Here is the question. Which of these 11 crystals that contain caesium has a mean nearest-neighbour distance of 2.6822 Å, within 0.0300 Å? We calculate the mean nearest-neighbour distance one candidate at a time, with PW91 in SIESTA.

We do know the mean atomic mass of every candidate. The table lists it:

```
candidate	mean atomic mass (u)
CsPbF3 (cubic perovskite)	79
CsF (rock salt)	76
CsCdF3 (cubic perovskite)	60
CsKY2Cd2N4 (I-42m)	63
CsRbZrF6 (P3m1)	47
Cs4TaBiH12 (P-3m1)	52
Cs2SiSnO4 (P-3m1)	60
Cs2NaInF6 (Fm-3m)	52
Cs2Ge2Br3Cl3 (P-4m2)	76
Cs2S3 (Cmc2_1)	72
Cs5RbBr6 (P2/m)	102
```

For crystals that contain caesium, a higher mean atomic mass mostly goes with a larger mean nearest-neighbour distance. That is what earlier results show. So it guides which candidate we pick.

The search begins with CsRbZrF6. Its mean nearest-neighbour distance is 2.2474 Å.

The value is below the target. Next comes a crystal with a higher mean atomic mass: CsKY2Cd2N4, at 63 u. Its result is 2.4764 Å.

Below target. We go to CsF, with its higher mean atomic mass of 76 u, and get 3.0276 Å.

Fit a line through the two latest results. It suggests a mean atomic mass of roughly 68 u. Among the rest, Cs2S3 is closest with 72 u. That gives 2.6641 Å.

That result falls inside the tolerance. The search ends here with this crystal, after four runs.